Which of 10 crystals that contain titanium has a formation energy of -1.229 eV/atom, within 0.100 eV/atom? We calculate the formation energy for one candidate at a time, with PBEsol in the unnamed code. Past calculations have worked out the mean nearest-neighbour distance for each of these crystals. The table below collects them.

| candidate | structure | mean nearest-neighbour distance (Å) |
|---|---|---|
| Ti2CuAuSi4 | P-4m2 | 2.5701 |
| Ti2Al3Rh | Pmm2 | 2.7104 |
| TiZn2Ge | P4/mmm | 2.6801 |
| TiVSi4 | Amm2 | 2.4670 |
| TiIn2 | P4/mmm | 2.8668 |
| TiH2 | fluorite | 1.8949 |
| Ti3Ir | Pm-3n | 2.5511 |
| TiTa2Ru3 | P4/mmm | 2.6789 |
| La2TiCoO6 | Fm-3m | 2.0808 |
| ZrHfTi2O8 | Cm | 1.9053 |

Among crystals that contain titanium, a larger mean nearest-neighbour distance mostly goes with a higher formation energy, according to earlier results. The search uses this to pick the next candidate.

1. First up is ZrHfTi2O8, with a formation energy of -3.297 eV/atom.
2. To bring the value up, we need a larger mean nearest-neighbour distance. Ti2CuAuSi4 has 2.5701 Å and gives -0.478 eV/atom.
3. Fitting a straight line to the last two results gives a mean nearest-neighbour distance of about 2.3930 Å. So TiVSi4 is next, at 2.4670 Å. Its result is -0.524 eV/atom.
4. Too high. La2TiCoO6 has a smaller mean nearest-neighbour distance, namely 2.0808 Å, so it comes next. It gives -2.865 eV/atom.

The search ends here without a match. Going by the results so far and the rule behind the search, the wanted crystal should have a mean nearest-neighbour distance between 2.0808 Å and 2.4670 Å. None of the untried candidates falls in that range. The closest result came from TiVSi4, at -0.524 eV/atom.